Here the question is which of 9 point defects in crystals that contain titanium reaches a maximum gap near the Fermi level of 3.943 eV within 0.050 eV, answered by calculating one candidate at a time with PBEsol in Quantum ESPRESSO. For reference, the table below lists the change in volume per atom of all candidates, taken from earlier calculations.

| candidate | crystal structure | defect | change in volume (%) |
|---|---|---|---|
| TiC | zinc blende | N-doped, cell of 32 atoms | −0.7 |
| Ti3GeO8 | C222 | 4.17% N | 0.4 |
| TiSiO4 | F-43m | 25% F | 7.6 |
| SrTiO3 | P4/mmm | 8.33% N, +1% biaxial strain in the (001) plane | 0.8 |
| BaTiO3 | Amm2 | 16.7% H | 0.2 |
| Mg2TiGeO6 | R3 | Sb-doped, cell of 40 atoms | 3.5 |
| TiSnS4 | I-4 | In-doped, cell of 30 atoms | −0.5 |
| BaSr7Ti8O24 | Pm-3m | Na-doped, cell of 40 atoms | −0.3 |
| Ba2TiSnO6 | P4mm | 8.33% F | 4.1 |

In earlier results for point defects in crystals that contain titanium, a larger change in volume per atom usually came with a larger maximum gap near the Fermi level. Candidates were selected with this in mind.

Calculation starts with Na-doped BaSr7Ti8O24, which gives 1.907 eV. Since the value is below the target, the next choice is Ba2TiSnO6 with 8.33% F, whose change in volume per atom is larger at 4.1 %. The result is 2.067 eV. Below target. Next is TiSiO4 with 25% F, chosen for its larger change in volume per atom (7.6 %), with the result 3.928 eV. The search thus ends with this crystal, which meets the target within the tolerance.